**Which pressure gives the wanted mean nearest-neighbour distance for ScNiO3 (P4mm)**

Target: a mean nearest-neighbour distance of 1.900 Å for ScNiO3 (P4mm), within 0.001 Å. The setting to vary is the pressure. All runs use PBEsol in SIESTA. The search is limited to 0, 1.5, 3, 4.5 and 6 GPa. Runs cannot be made at any other setting.

The search starts at 3 GPa. The result is 1.897 Å. The value so far is too low. It is known that pressure usually brings the atoms closer together. The next setting is therefore 1.5 GPa. It gives 1.900 Å. This lies within the tolerance. The search took two runs.